Using PBE in VASP, the pressure is varied until the mean nearest-neighbour distance of YSc2TiO6 (R32) lies within 0.0010 Å of 1.9906 Å. Runs are possible at 0, 5, 10 and 15 GPa only, so the answer has to be one of these settings.

The first run, at 0 GPa, gives 2.0169 Å. With the value too high, the choice of the next setting follows from the fact that pressure usually brings the atoms closer together. It is 10 GPa, with a result of 2.0014 Å. According to a straight line through the two latest runs, the target should be met near 17.0 GPa. The nearest setting, 15 GPa, gives 1.9899 Å. Here the target of 1.9906 Å is met within the tolerance, after three runs in total.